Using PBE in the unnamed code, runs on LiLa2RuO6 (P2_1/c) are made at several values of strain along [010] under uniaxial stress until the transverse strain comes to -0.210 %, within 0.040 %. It should be recorded that runs were possible at -1.5, -0.75, +0.75 and +1.5 % and at no other settings.

The series began at +1.5 %, with a result of -0.422 %.

It is known that a crystal that is stretched in one direction usually shrinks across it. As the present value is too low, the search moved to +0.75 %, which gave -0.211 %. The target is thus met within the tolerance, and the search concludes.